We want a crystal among 11 crystals that contain lead whose minimum direct gap is 0.5 eV to within 0.1 eV. Each candidate is calculated separately with MS2 in VASP. All structures were taken from an earlier relaxation with PBEsol.

Known values of mean atomic mass for all candidates:

```
candidate             mean atomic mass (u)
Hg3Pb3TeSe2S3 (P31m)                 133.8
CaTi2PbO6 (I-42m)                     43.9
Pb2TeSe (R-3m)                       155.2
BaTi2PbO6 (Pmm2)                      53.6
PbTiO3 (P4mm)                         60.6
BaSn2PbO6 (I4mm)                      67.8
CdPbS2 (Cm)                           95.9
BaTi2PbO6 (Amm2)                      53.6
Cu4PbP10 (R3m)                        51.4
CaTi2PbO6 (R3m)                       43.9
Si4PbC5 (I-4)                         38.0
```

Earlier calculations on crystals that contain lead show mean atomic masses and minimum direct gaps mostly moving in opposite directions: a higher mean atomic mass tends to come with a smaller minimum direct gap. The search relies on this.

The first candidate is PbTiO3, with a minimum direct gap of 2.5 eV. To bring the value down, the next choice has a higher mean atomic mass: Pb2TeSe, with 155.2 u, giving 0.5 eV. That matches the target of 0.5 eV, and the search among the crystals stops here.